Target: density of Al4In2SbN5 (P3m1) equal to 5.081 g/cm³ (tolerance 0.020 g/cm³). Varied: biaxial strain in the (0001) plane. Method: LDA, SIESTA 5.4.2. Runs exist for -2, -1, 0, +1 and +2 % only. Other settings are not covered.

The first run, at 0 %, gives 5.243 g/cm³.
+1 % is chosen next. The value so far is too high, and stretching a crystal usually lowers its density. The run with +1 % gives 5.162 g/cm³.
The last two runs, joined by a straight line, give an estimate of +2.0 %. At +2 %, the nearest setting available, the result is 5.085 g/cm³.
This is within the tolerance, and the search ends.